Screening of crystals that contain aluminium for a specified mean nearest-neighbour distance

This memo sets out a search among 9 crystals that contain aluminium for a mean nearest-neighbour distance of 2.45 Å within 0.02 Å, calculating one candidate at a time with PBEsol+D3(BJ) in SIESTA. Each candidate's mean atomic mass is known in advance, as shown here.

```
candidate           mean atomic mass (u)
Zn2Al3InO8 (Cm)                       32
Ga3AlAs4 (I-42m)                      67
AlGaPN (R3m)                          35
Al2BAs3 (I-4m2)                       48
AlGa3Sb4 (Cm)                         90
AlInO3 (R3c)                          38
AlBSbP (P3m1)                         48
Al4GaAs3N2 (I-4m2)                    43
Al2SeS (Cm)                           41
```

The selection draws on earlier results for crystals that contain aluminium, in which a higher mean atomic mass has mostly been accompanied by a larger mean nearest-neighbour distance.

First candidate: AlBSbP, giving a mean nearest-neighbour distance of 2.15 Å. This is below the target, so a crystal with a higher mean atomic mass was chosen next: Ga3AlAs4, whose mean atomic mass is 67 u. It gives 2.44 Å. That identifies the crystal sought. The search is complete after two runs.